A crystal among crystals of space group R3m that contain sulfur with the target minimum optical phonon frequency

Here is how I searched 12 crystals of space group R3m that contain sulfur for a minimum optical phonon frequency of 39.0 cm⁻¹, to within 0.8 cm⁻¹. Each candidate was calculated separately with PBEsol in the unnamed code. For each candidate, the mean nearest-neighbour distance is known from calculations done before:

```
candidate	mean nearest-neighbour distance (Å)
Hg2TeS	2.609
Mg4CdSe2S3	2.475
Zn5Cd2Te6S	2.599
Mg2Zn5Te6S	2.592
Zn2Cd2SeS3	2.417
MgZn4SeS4	2.341
Cd5TeSeS3	2.566
MgZn4Se4S	2.416
Zn3Hg2S5	2.372
ZnCd3SeS3	2.422
Zn5Hg2Te6S	2.603
Cd2TeS	2.595
```

The choice was guided by earlier results on crystals of space group R3m that contain sulfur: those with a larger mean nearest-neighbour distance mostly have a lower minimum optical phonon frequency. I began with MgZn4Se4S and found a minimum optical phonon frequency of 33.6 cm⁻¹. Too low. Next I took Zn3Hg2S5, whose mean nearest-neighbour distance is smaller (2.372 Å), and got 20.9 cm⁻¹. Zn3Hg2S5 moved the result away from the target despite its mean nearest-neighbour distance, which shows that mean nearest-neighbour distance isn't the whole story. The search went on from there. As the last result was too low, the search moved to a smaller mean nearest-neighbour distance and took MgZn4SeS4 (2.341 Å), giving 38.8 cm⁻¹. So this one fits, and I did not need to look further.